We want to find, among 14 crystals that contain tellurium, one with a maximum atomic spin moment of 6.55 μB, give or take 0.20 μB. I calculate the maximum atomic spin moment with r2SCAN in VASP for one candidate after the other. We already have the volume per atom of each candidate from earlier calculations. I have listed them here:

```
candidate            volume per atom (Å³)
MnCdTe2 (P-3m1)                     26.77
MnGeSb2TeSe4 (Cm)                   27.04
LaCrTeO6 (P-31c)                    13.38
HoTe (rock salt)                    29.75
NdTe (rock salt)                    33.29
CoPb2TeO6 (Fm-3m)                   12.61
Cr5Te8 (C2/m)                       25.84
EuTe (rock salt)                    34.94
Mn4Hg2TeSe5 (P3m1)                  27.95
Cr2SbTe (P-6m2)                     22.32
Eu2HgTe2Se (I4/mmm)                 31.97
FeTe (NiAs type)                    19.95
VTeO4 (P2_1/c)                      12.72
Ni3TeO6 (R3)                        10.32
```

What helps here is that, for crystals that contain tellurium, earlier results show a larger volume per atom mostly going with a larger maximum atomic spin moment. I picked candidates on that basis.

Starting with Cr2SbTe, the result was 3.67 μB.

Too low, so the search moved to a larger volume per atom. The next candidate, EuTe with 34.94 Å³, gave 6.57 μB.

That matches the target of 6.55 μB within the tolerance, so this is the crystal I was looking for. It took two runs to find it.